I have 10 crystals of space group R3m to choose from and want one with an effective electron mass of 0.14 mₑ, within 0.02 mₑ. The effective electron mass is calculated with GLLB-SC in GPAW, candidate by candidate. The crystal structures used here had already been relaxed with rev-vdW-DF2.

The table shows the band gap of the candidates, taken from earlier calculations.

```
candidate  band gap (eV)
SrPbSbI            2.104
Ge2TeS             0.982
Ga2BiBr            0.977
SrSnS3             0.772
MgPbS2             2.691
WS2                1.548
SiPbP2             0.757
SrPbAsI            2.359
GeBiSbTe4          0.718
MoTe2              1.212
```

Within crystals of space group R3m, the earlier data show that a larger band gap usually means a larger effective electron mass. This guides which crystal I look at next.

I begin the search with WS2 and obtain an effective electron mass of 0.59 mₑ.

The result lies above the target. Next I take GeBiSbTe4, with a smaller band gap of 0.718 eV, and obtain 0.14 mₑ.

The search ends with GeBiSbTe4, whose value of 0.14 mₑ meets the target of 0.14 mₑ.